## Crystals of space group Pmc2_1 with a given minimum direct gap

Which of 8 crystals of space group Pmc2_1 has a minimum direct gap of 1.957 eV, within 0.040 eV? The minimum direct gap is calculated for one candidate at a time with LDA in SIESTA 5.4.2. For each candidate, the formation energy from earlier calculations is as follows.

```
candidate  formation energy (eV/atom)
InAlSb2                         -0.12
CdTiO3                          -2.71
LiTeH                           -0.47
W2TeSe3                         -0.38
AlInP2                          -0.40
ZnCdTe2                         -0.26
InAlN2                          -1.10
MgCdTe2                         -0.55
```

For crystals of space group Pmc2_1, earlier results indicate that the minimum direct gap mostly falls as the formation energy rises: a higher formation energy usually means a smaller minimum direct gap. This informs the selection.

The first calculation, of MgCdTe2, yields 1.587 eV. Too low, so the search turns to a lower formation energy, choosing InAlN2 (-1.10 eV/atom), which gives 1.618 eV. To raise the result, CdTiO3, with a lower formation energy of -2.71 eV/atom, is calculated next: 2.242 eV. No untried candidate has a formation energy between -2.71 eV/atom and -1.10 eV/atom, the interval in which the sought crystal is expected to lie according to the results so far and the rule guiding the search. The search therefore closed with CdTiO3 as the closest case, at 2.242 eV.